The question addressed was at what strain along [1-100] under uniaxial stress the minimum direct gap of AlInO3 (R3c) would be 2.391 eV, with a tolerance of 0.005 eV. It was answered by a series of LDA calculations in SIESTA. The atomic positions and cell shapes were taken from an earlier relaxation with PBEsol. No settings other than -1, 0, +1 and +2 % could be used for the runs.

The first run, at 0 %, gave 2.437 eV. The value was above the target. To establish the direction of change, a second run was made at +1 %, and it gave 2.393 eV. The value was within the tolerance, so the search concluded after two runs.